**Finding the pressure at which PtTeSe (P3m1) reaches a set lattice parameter a**

This search varies the pressure for PtTeSe (P3m1). The target lattice parameter a is 3.915 Å, within 0.001 Å. Each run is a calculation with PBE+D3(BJ) in VASP 6.6.1. Only the settings 0, 0.5, 1, 1.5 and 2 GPa can be computed.

The search starts at 0 GPa. The result is 3.923 Å.

The value so far is too high. Since pressure usually shortens the lattice parameters, the next setting is 1 GPa. It gives 3.915 Å. This lies within the tolerance. The search is complete after two runs.